## Screening crystals with the rock-salt structure for a crystal with a given lattice parameter a

The question here is which of 15 crystals with the rock-salt structure has a lattice parameter a of 6.3186 Å, within 0.0900 Å. The lattice parameter a is calculated with optB88-vdW in CP2K 2026.2, one candidate at a time. The mean atomic mass of each candidate is already known and is listed below.

| candidate | mean atomic mass (u) |
|---|---|
| LuBi | 192.0 |
| NaBr | 51.4 |
| AlN | 20.5 |
| YBi | 148.9 |
| ScN | 29.5 |
| MgS | 28.2 |
| GeS | 52.3 |
| MoN | 55.0 |
| TaAs | 127.9 |
| ZrC | 51.6 |
| AlSb | 74.4 |
| BP | 20.9 |
| GaTe | 98.7 |
| LiH | 4.0 |
| PdTe | 117.0 |

Earlier results help here. Among crystals with the rock-salt structure, those whose mean atomic mass is higher mostly have a lattice parameter a that is larger, and this guides the choice.

For MgS, the first candidate, the result is 5.2419 Å. The result is too low. Following the rule of thumb, we pick GaTe, which has a higher mean atomic mass of 98.7 u, and obtain 5.9946 Å. From a linear estimate based on the last two candidates, a mean atomic mass of about 129.0 u should meet the target. The nearest remaining crystal is TaAs, with 127.9 u, and its result is 5.2848 Å. Against expectation, TaAs moved away from the target, a reminder that the mean atomic mass is only a rough guide. Since the result is too low, we move to LuBi, whose mean atomic mass of 192.0 u is higher. Its result is 6.2414 Å. This is the crystal we wanted, and the search ended after four runs.